This search varies the strain along [100] under uniaxial stress for LaYAl2O6 (I-42m) until its band gap comes within 0.010 eV of 3.401 eV. Each run uses LDA in VASP 6.6.1. These calculations use structures relaxed earlier with PBEsol. Runs are possible only at -3.6, -2.4, -1.2 and 0 %.

The first run, at -1.2 %, gives 3.499 eV. That is too high. One run does not show which way to go, so a second run follows at -3.6 %. It gives 3.284 eV.

By a straight line through the two latest runs, the target falls at about -2.3 %. The closest setting, -2.4 %, yields 3.399 eV. The result is close enough to the target of 3.401 eV. The search stops here.